We search 8 crystals with the wurtzite structure for an effective electron mass of 0.19 mₑ, with a tolerance of 0.01 mₑ. Candidates are calculated one by one using r2SCAN in GPAW. These calculations start from structures relaxed with PBEsol.

For each candidate the band gap is already known from previous calculations, as shown below.

\begin{tabular}{lr}
\hline
candidate & band gap (eV) \\
\hline
MgO & 4.19 \\
CdS & 1.65 \\
AlN & 4.91 \\
BeO & 8.50 \\
CdTe & 1.30 \\
GaN & 2.52 \\
CdSe & 1.13 \\
ZnO & 1.23 \\
\hline
\end{tabular}

The search is guided by earlier results for crystals with the wurtzite structure: where the band gap is larger, the effective electron mass is mostly larger too. The search begins with CdS, which gives 0.16 mₑ. The value is too low. MgO, with a larger band gap of 4.19 eV, comes next and gives 0.37 mₑ. A straight line through the last two results puts the target at a band gap of about 2.01 eV. Of those left, GaN comes nearest (2.52 eV), and it gives 0.19 mₑ. The search ends with this crystal, which meets the target after three runs.